## Finding the shear strain between [110] and [001] at which AlP (zinc blende) reached a chosen minimum direct gap

We searched for the shear strain between [110] and [001] at which AlP (zinc blende) had a minimum direct gap of 3.64 eV, allowing a deviation of 0.02 eV. All runs used r2SCAN+D3(BJ)-ATM in the unnamed code. We restricted ourselves to 0, +1.5, +3 and +4.5 %, because no calculations could be carried out at any other setting.

At 0 %, the first calculation gave 4.00 eV. We had started at one end of the range, and the result there was already too high. Because no setting lay further out on that side, the search could only continue in the other direction. The next run used +3 % and returned 3.79 eV. A straight line through the last two runs reached the target at about +5.1 %. The nearest setting available was +4.5 %, which gave 3.63 eV. This was within the tolerance, so the search stopped here.

To review the procedure, the table below shows every run in the order in which it was performed.

| strain (%) | minimum direct gap (eV) |
|---|---|
| 0 | 4.00 |
| 3 | 3.79 |
| 4.5 | 3.63 |